The aim here is to find the thickness of a hydrogen-capped film with (110) faces for which SiGe (zinc blende) has a minimum direct gap of 1.900 eV, to within 0.060 eV. Calculations were carried out with GPAW 26.7.0 at the HSE06@PBE level. All calculations used structures that had been relaxed beforehand with PBE. Runs are available at 4, 6, 7.9 and 9.9 Å and at no other settings.

The first run, at 6 Å, gives 2.172 eV.

As the result lies above the target and one point alone does not show which way to proceed, we tried 9.9 Å next, obtaining 1.698 eV.

As the target falls between the results for 6 Å and 9.9 Å, the next run was placed at 7.9 Å. The value obtained is 1.866 eV.

With the target of 1.900 eV now matched within the tolerance, the search ends after three runs.

The following table gives every run mentioned above, in the sequence in which the runs were carried out.

| thickness (Å) | minimum direct gap (eV) |
|---|---|
| 6 | 2.172 |
| 9.9 | 1.698 |
| 7.9 | 1.866 |